**Band gap of crystals of three elements: search for a target value**

The aim was to find which of 13 crystals of three elements had a band gap of 0.912 eV, within 0.200 eV. The band gap was calculated for one candidate at a time with PBE0 in PySCF 2.15.1. Before these calculations, the structures had been relaxed with PBEsol. Each candidate's mean atomic mass, known beforehand, is given in the table below.

```
candidate         structure  mean atomic mass (u)
In3SbP2               I-4m2                  88.0
LiScS2                P-6m2                  29.0
ScAlN2               P4/mmm                  25.0
In4BiP3               P-43m                  95.1
InCuSe2               I-42d                  84.1
ScAl3N4               P-43m                  22.7
SnPb3S4              P4/mmm                 108.6
Hg4TeS3               P-43m                 128.3
LaGaO3     cubic perovskite                  51.3
Hg4Te3S               P-43m                 152.2
Hg4SeS3               P-43m                 122.2
AlB3As4               P-43m                  44.9
BaTiO3                 Amm2                  46.6
```

The choice was guided by earlier results for crystals of three elements, in which a higher mean atomic mass mostly went with a smaller band gap.

The calculation for BaTiO3, taken first, gave 4.314 eV. The value was above the target. A higher mean atomic mass was needed, and Hg4SeS3, at 122.2 u, gave 0.000 eV. From the last two results, a linear estimate placed the target near a mean atomic mass of 106.2 u. The candidate closest to this, SnPb3S4 with 108.6 u, gave 0.476 eV. A straight line through the last two results put the target at a mean atomic mass of about 96.1 u. Of the candidates left, In4BiP3 came nearest, at 95.1 u, and gave 0.777 eV. The crystal sought had been found, after four runs.